# Setting strain along [0001] under uniaxial stress so that Al8BC5 (R-3m) has the wanted volume per atom

The aim is to find the strain along [0001] under uniaxial stress at which Al8BC5 (R-3m) has a volume per atom of 11.915 Å³, to within 0.010 Å³. The runs use PET-OMat-S in UPET 0.3.1. The settings available for the runs are -1.6, -0.8, 0, +0.8 and +1.6 %, and no others.

The first run, at 0 %, gives 11.982 Å³.

Our value is too high, and stretching a crystal usually gives it more volume. The search therefore moves to −0.8 %, where we get 11.913 Å³. That is within the tolerance, and the search ends after two runs.